For Al3As2P (P3m1), we search for the biaxial strain in the (0001) plane that gives a minimum direct gap of 1.943 eV, within 0.010 eV, using PBE as implemented in Elk 10.4.9. The structures come from a prior relaxation with PBEsol. We compute this quantity only at 0, +0.5, +1 and +1.5 %.

At +1 %, the calculation yields 2.056 eV.

A second run at +1.5 % gives 1.944 eV. It is needed because the first value is too high and one run does not show which way to move.

The result meets the tolerance, and no further runs are needed.